Which of 11 films with (11-20) faces has an electron affinity of 4.451 eV, to within 0.060 eV? To answer this, the electron affinity is calculated candidate by candidate with PBEsol, using SIESTA 5.4.2. As a preliminary step, the crystal structures had been relaxed with PBE, and these structures were then used unchanged.

The following table lists the band gap of each candidate, as known from earlier calculations.

<table>
<tr><th>candidate</th><th>crystal structure</th><th>film</th><th>band gap (eV)</th></tr>
<tr><td>InBPN(11-20)</td><td>R3m</td><td>10.2 Å</td><td>0.274</td></tr>
<tr><td>Si2Ge(11-20)</td><td>P3m1</td><td>3.9 Å, H-capped</td><td>2.118</td></tr>
<tr><td>Al5P3N2(11-20)</td><td>R3m</td><td>3.6 Å</td><td>1.960</td></tr>
<tr><td>Al3Ga2As5(11-20)</td><td>R3m</td><td>4.1 Å</td><td>1.832</td></tr>
<tr><td>Cs2PtI3Cl3(11-20)</td><td>R3m</td><td>8.0 Å</td><td>1.299</td></tr>
<tr><td>RbLuSO(11-20)</td><td>R3m</td><td>7.4 Å</td><td>2.474</td></tr>
<tr><td>GeSn2Te2Se(11-20)</td><td>P3m1</td><td>8.7 Å</td><td>0.768</td></tr>
<tr><td>Al2In3As4P(11-20)</td><td>R3m</td><td>4.2 Å</td><td>1.838</td></tr>
<tr><td>Al3B2As3P2(11-20)</td><td>R3m</td><td>3.7 Å</td><td>1.574</td></tr>
<tr><td>In4P3N(11-20)</td><td>R3m</td><td>4.1 Å</td><td>1.662</td></tr>
<tr><td>GaAlAs2(11-20)</td><td>P3m1</td><td>4.0 Å</td><td>1.917</td></tr>
</table>

In earlier results for films with (11-20) faces, those with a larger band gap have mostly shown a smaller electron affinity, and the selection of candidates relies on this.

1. We begin with GaAlAs2(11-20), and the calculation gives 3.647 eV.
2. The result is below the target, so we continue with Cs2PtI3Cl3(11-20), a candidate with a smaller band gap (1.299 eV), and obtain 4.448 eV.

The calculation for Cs2PtI3Cl3(11-20) gives 4.448 eV, which is within the tolerance, so the search is complete after two runs.